Let's find which biaxial strain in the (110) plane brings the volume per atom of InCoCuAu (F-43m) to 13.88 Å³, within 0.03 Å³. The calculations use LDA in VASP. The set of possible runs is limited to -3.6, -2.4, -1.2 and 0 %.

The first run, at 0 %, gives 14.05 Å³. The value so far is too high. We know that stretching a crystal usually gives it more volume, so the next setting should lie on the side that corrects this. That points to -2.4 %, which gives 13.69 Å³. If we draw a straight line through the last two runs, it reaches the target at about -1.1 %. The nearest setting we can use is -1.2 %, and that gives 13.87 Å³. That is within the tolerance, so the search ends here, after three runs.